We look for the biaxial strain in the (001) plane at which Lu2Si2O7 (C2/m) has a volume per atom of 12.932 Å³ (to within 0.020 Å³), using SevenNet-l3i5 in SevenNet. Runs can be performed at 0, +1, +2 and +3 %, but not at any intermediate setting.

At 0 %, the first result is 12.701 Å³.

The value we have is too low, and stretching a crystal usually gives it more volume. This places the next run at +2 %, which returns 12.930 Å³. This is within the tolerance, so the search ends here after two runs.